The search covers 11 crystals of three elements and stops at one whose Young's modulus is 43 GPa, within 9 GPa. Calculations use PBEsol in VASP, one candidate per run.

Values of the mean nearest-neighbour distance, known from earlier calculations, are available for every candidate:

```
candidate              mean nearest-neighbour distance (Å)
GePb3Se4 (Pm-3m)                                    2.9918
AlCuAg (half-Heusler)                               2.5250
Hf2TiN3 (I4/mmm)                                    2.1671
In2MoO6 (P-31m)                                     1.9784
LiCrS2 (C2/m)                                       2.4177
NaSbO2 (C2/c)                                       2.0723
CdSnSb2 (I-42d)                                     2.8055
Mn2CoAu (P4/mmm)                                    2.5502
Cs2BrCl (P-3m1)                                     3.5154
LiFeN (P6_3mc)                                      1.9158
HfAlCu2 (Heusler)                                   2.6561
```

Among crystals of three elements, a larger mean nearest-neighbour distance mostly goes with a lower Young's modulus, according to earlier results. This guides the choice of candidates. Calculation of LiFeN comes first and gives 122 GPa. Too high. The next candidate, Hf2TiN3, has a larger mean nearest-neighbour distance of 2.1671 Å and gives 432 GPa. For Hf2TiN3, the result moved the wrong way. The mean nearest-neighbour distance is therefore not the only factor, and the search continues. With the value too high, Cs2BrCl follows, with a larger mean nearest-neighbour distance of 3.5154 Å. It yields 16 GPa. Since the value is below the target, a crystal with a smaller mean nearest-neighbour distance is chosen next. This is CdSnSb2, at 2.8055 Å, and it gives 48 GPa. With this value inside the tolerance, the crystal is the one sought, and the workflow finishes after four runs.